### Selecting from crystals of space group P-3m1 that contain tellurium by maximum atomic spin moment

This section searches 11 crystals of space group P-3m1 that contain tellurium for a maximum atomic spin moment of 3.724 μB, with a tolerance of 0.090 μB. We compute the maximum atomic spin moment of one candidate after another with PBE in VASP. The following table gives, for every candidate, the mean nearest-neighbour distance known from earlier calculations.

| candidate | mean nearest-neighbour distance (Å) |
|---|---|
| MgMnTe2 | 2.94 |
| Fe5CoTe6 | 2.60 |
| FeAuTe2 | 2.71 |
| MnNiTe2 | 2.72 |
| MnCuTe2 | 2.81 |
| MgMn2Te3 | 2.91 |
| Mn3CoTe4 | 2.76 |
| Eu3Te2S | 3.11 |
| MnFeTe2 | 2.67 |
| Nd2TeS2 | 2.90 |
| TiCrTe2 | 2.81 |

The choice of candidates draws on earlier results for crystals of space group P-3m1 that contain tellurium: within this group, a larger maximum atomic spin moment mostly accompanies a larger mean nearest-neighbour distance. A first calculation, for MnNiTe2, returns 3.605 μB. We are below the target and move to MnCuTe2, whose mean nearest-neighbour distance of 2.81 Å is larger. This gives 3.844 μB. Drawing a straight line through the two latest results, we expect the target at a mean nearest-neighbour distance of roughly 2.76 Å. Mn3CoTe4, with 2.76 Å, lies nearest among the rest. It yields 3.750 μB. With this crystal the search reaches its goal. It takes three runs in all.